Worked example: the biaxial strain in the (0001) plane at which Sc2Ga2InN5 (R-3m) reaches a given density

We wish to know the biaxial strain in the (0001) plane at which the density of Sc2Ga2InN5 (R-3m) comes to 6.326 g/cm³, give or take 0.010 g/cm³. Calculations with PET-MAD-S 1.6, carried out in UPET 0.3.1, will settle the question. We are restricted to the settings 0, +0.75, +1.5 and +2.25 %, since runs are possible at these and at no others.

The opening run is made at 0 %, and it returns 6.394 g/cm³. It is known that stretching a crystal usually lowers its density. With the present result too high, that points us towards +1.5 %, and the calculation there gives 6.248 g/cm³. The straight line through the last pair of points crosses the target at about +0.70 %, so the next run is at +0.75 %, the nearest setting. It yields 6.321 g/cm³. This is within the tolerance, so the search stops here.